Exercise: which of 10 crystals of four elements has an effective hole mass of 5.951 mₑ, within 0.090 mₑ? The effective hole mass is calculated one candidate at a time with PBE in VASP.

The table lists the minimum direct gap of every candidate, taken from earlier calculations.

```
candidate            minimum direct gap (eV)
ScAgPBr (R3m)                          1.705
Al2BAs2P (Imm2)                        0.663
KScTi2O6 (P4/mmm)                      1.839
Y2Si3P4O3 (P-42_1m)                    1.626
Al2Ga3AsP4 (Imm2)                      1.407
Mg4Cu4AsP3 (P-43m)                     0.520
KScZn2F8 (Cm)                          4.539
MgZn2Cd2O5 (R3m)                       0.296
ZrSiSn2O6 (Amm2)                       2.040
Zr2TiSiO8 (Cmm2)                       2.152
```

For crystals of four elements, earlier results indicate that the effective hole mass is mostly larger where the minimum direct gap is larger. The choice of candidates follows this trend. The first run concerns Zr2TiSiO8 and gives 2.467 mₑ. The result falls short of the target. We therefore choose KScZn2F8, whose minimum direct gap is larger (4.539 eV), and obtain 5.896 mₑ. Since this agrees with the target 5.951 mₑ, the crystal sought has been found.